Target: a lattice parameter a of 3.6288 Å within 0.0060 Å for TiTaVGe3 (Imm2). Variable: pressure. Calculations: optB88-vdW, CP2K. Restriction: the setting is limited to 0, 5, 10 and 15 GPa.

Run 1 (15 GPa): 3.5595 Å. Result so far: too low. Known relation: pressure usually shortens the lattice parameters. Next setting accordingly: 5 GPa. Value: 3.6269 Å. That meets the target of 3.6288 Å within the tolerance, so no further run is needed.